## Finding the biaxial strain in the (001) plane that gives Sc3Co2Ge3 (Cmcm) the wanted density

This entry tracks the search for the biaxial strain in the (001) plane that brings the density of Sc3Co2Ge3 (Cmcm) to 5.920 g/cm³, within 0.010 g/cm³, using r2SCAN calculations in VASP. We only have calculations at -2, -1, 0, +1 and +2 %, so those are the settings to choose from.

The first run, at 0 %, gives 5.986 g/cm³.

So far the result is too high. We know that stretching a crystal usually lowers its density, so the search moves to +1 %. That run gives 5.915 g/cm³. That is within the tolerance, so the search stops here.